We screen 14 crystals of three elements for a longitudinal speed of sound of 7.328 km/s, with a tolerance of 0.100 km/s. Each calculation uses PBEsol in the unnamed plane-wave code and treats a single candidate. The table gives the mean nearest-neighbour distance of the candidates, taken from earlier calculations.

| candidate | structure | mean nearest-neighbour distance (Å) |
|---|---|---|
| VWGe | I4mm | 2.6378 |
| Mo3As2P | P-62c | 2.4941 |
| Y6Al2C | Fm-3m | 2.5913 |
| CaNiCl3 | cubic perovskite | 2.4936 |
| CsCrS2 | R-3m | 2.6576 |
| ScTaRu2 | Heusler | 2.7226 |
| K2SeS2 | Cmc2_1 | 2.6328 |
| Zn2HgO3 | R-3m | 2.0498 |
| FeCo4Ni4 | I4/mmm | 2.4430 |
| Al3GaP4 | Pm | 2.3622 |
| RuOsP4 | P2_1/c | 2.2730 |
| Fe8Si7Ge | R3 | 2.2684 |
| YHf2B6 | R-3m | 2.0597 |
| CdSn5S6 | C2/m | 2.7685 |

Previous results on crystals of three elements indicate that the longitudinal speed of sound is mostly lower where the mean nearest-neighbour distance is larger. The search relies on this trend. The first candidate is CsCrS2. Its longitudinal speed of sound comes out as 4.783 km/s. The result is too low. We therefore pick a crystal with a smaller mean nearest-neighbour distance: Fe8Si7Ge, at 2.2684 Å. It gives 7.867 km/s. By a linear estimate, the target corresponds to a mean nearest-neighbour distance of about 2.3364 Å. Al3GaP4, at 2.3622 Å, is the nearest remaining choice. It yields 7.261 km/s. This crystal is therefore the one sought, and the search ends.